### Tuning ZrS2 (CdI2 type) to a set volume per atom through the strain along [11-20] under uniaxial stress

Target: a volume per atom of 22.44 Å³ for ZrS2 (CdI2 type), within 0.02 Å³. The strain along [11-20] under uniaxial stress is varied. Runs use rev-vdW-DF2 in Quantum ESPRESSO. Runs are available only at -2.4, -1.6, -0.8 and 0 %.

Run 1 at 0 % gives 22.48 Å³. So far the value is too high. The search moves to -1.6 % because stretching a crystal usually gives it more volume. Result: 22.25 Å³. Since the target falls between the runs at -1.6 % and 0 %, -0.8 % is tried next. It gives 22.37 Å³. Neither -0.8 % nor 0 % gives a result within the tolerance, though 22.44 Å³ lies between the two. The best available is 0 %, which gives 22.48 Å³. Interpolating linearly gives about -0.29 % for the target.